Target: a band gap of 1.199 eV for Y2Sc3Al3N8 (Cm), within 0.004 eV. I vary the biaxial strain in the (010) plane and calculate with r2SCAN, using VASP. I can only run the calculation at -2.4, -1.6, -0.8 and 0 %.

First run, at -0.8 %: 1.244 eV. Too high, direction unknown. I try 0 % and get 1.281 eV. A linear estimate gives about -1.77 %. I take -1.6 %, the nearest setting, and get 1.218 eV. A straight line through the last two runs reaches the target at about -2.08 %. The nearest setting available is -2.4 %, which gives 1.198 eV. That is within the tolerance, so I stop here.

Below are all runs, in the order in which I ran them.

| strain (%) | band gap (eV) |
|---|---|
| -0.8 | 1.244 |
| 0 | 1.281 |
| -1.6 | 1.218 |
| -2.4 | 1.198 |